The aim is to find the biaxial strain in the (0001) plane at which the volume per atom of ScCo4Si (P-6m2) reaches 12.69 Å³, within 0.04 Å³. This is determined with PET-OMat-S calculations in UPET 0.3.1. Runs are available at -2.4, -1.2, 0, +1.2 and +2.4 % and at no intermediate or further settings.

Starting at 0 %, the calculated value is 12.87 Å³.

Because stretching a crystal usually gives it more volume, a value that is too high indicates which side to search. The next setting was -1.2 %, and the result was 12.67 Å³. This is within the tolerance, so the search ends after two runs.